To determine which of 12 crystals that contain aluminium has a band gap of 0.865 eV (tolerance 0.100 eV), successive optB86b-vdW calculations were performed in VASP 6.6.1, one candidate at a time. Structural relaxation had been performed separately, using r2SCAN, before the properties were calculated. Below, the candidates are listed together with their previously known mean atomic mass.

```
candidate      structure  mean atomic mass (u)
Zr2HfAlN            Cmcm                  80.4
NaAlGe            P4/nmm                  40.9
ScAlB2N4            P3m1                  18.7
Al3In2As3P2          R3m                  59.7
Ga3AlAs4             R3m                  67.0
Al4C3               R-3m                  20.6
BaHfAl2O6         P4/mmm                  46.6
Li2Al3Ag3           Pmmm                  52.3
Al2O3               R-3c                  20.4
Sc3Al3GaB5N12       P31m                  21.2
ZnAlGaS4             I-4                  41.5
AlIn2Sb2N           P3m1                  85.7
```

For crystals that contain aluminium, previous calculations indicate that those with a higher mean atomic mass mostly have a smaller band gap, and the next candidate was chosen on this basis.

We began with ZnAlGaS4, for which the band gap was calculated to be 2.890 eV. The result lies above the target. The next candidate, Al3In2As3P2, has a higher mean atomic mass (59.7 u) and gave 0.902 eV. This crystal thus satisfies the target of 0.865 eV and concludes the search.